**Minimum direct gap of MoSeS (P6_3mc) as a function of biaxial strain in the (0001) plane**

At what biaxial strain in the (0001) plane does the minimum direct gap of MoSeS (P6_3mc) reach 1.353 eV, within 0.010 eV? Calculations with rev-vdW-DF2 in VASP 6.6.1 answer this. We may pick from -1, 0, +1 and +2 %. No other setting can be run.

Run one is at 0 %. It yields 1.552 eV.

The result is too high. One run says nothing about direction. So +1 % is tried. The result is 1.452 eV.

Next comes a linear estimate. The last two runs point to about +2.0 %. At +2 %, the closest setting, the result is 1.359 eV.

Close enough. The target of 1.353 eV is reached, and the search ends after three runs.